**Target density of Ca2AsCl (P3m1) by varying the share of Cl replaced by Br**

Using UPET 0.3.1 and PET-OMat-S, we sought the share of Cl replaced by Br at which the density of Ca2AsCl (P3m1) comes to 2.73 g/cm³, with a tolerance of 0.02 g/cm³. We can run at 0, 33.3, 66.7 and 100 % and at no other setting.

A first calculation at 100 % yields 3.02 g/cm³. Since the first run was already at an end of the range and came out too high, all remaining settings lie on one side. 66.7 % is next and gives 2.89 g/cm³. A straight line through the last two runs reaches the target near 26 %. The nearest available setting, 33.3 %, gives 2.74 g/cm³. That is within tolerance, so no further run is needed. The search took three runs.